At which strain along [0001] under uniaxial stress does the minimum direct gap of AlGaIn6N8 (P3m1) come to 0.486 eV? We accept results within 0.001 eV. The calculations use PBE+D4 in CP2K. The structures used here come from an earlier relaxation with PBEsol. Only the following settings are possible for the runs: -4.5, -3, -1.5 and 0 %.

We start at −1.5 %. The result is 0.461 eV. This is too low. One run does not show which way to go. So we make a second run at 0 %. It gives 0.388 eV. The result moved away from the target. We turn around and run at −4.5 %. It gives 0.485 eV. This is within the tolerance, and the search is finished.